**ScInN2 (R-3m): which biaxial strain in the (0001) plane gave the minimum optical phonon frequency we were after**

We used VASP 6.6.1 with PBEsol to work out which biaxial strain in the (0001) plane gave ScInN2 (R-3m) a minimum optical phonon frequency of 131.0 cm⁻¹, allowing 0.7 cm⁻¹ either way. Only the settings -2, -1, 0, +1 and +2 % are admissible for the calculations.

Our first try was at 0 %, which came out at 133.3 cm⁻¹. The value was above the target, but a single point did not show the direction, so we tried -2 % next and got 139.7 cm⁻¹. We drew a straight line through the last two points, which hit the target near +0.7 %. We ran at +1 %, the closest setting we had, and got 129.6 cm⁻¹. We had bracketed 131.0 cm⁻¹ between the neighbouring settings 0 % and +1 %, but both results missed it by more than the tolerance. +1 % was the closer, with 129.6 cm⁻¹. If we drew a straight line between the two, it met the target at around +0.6 %.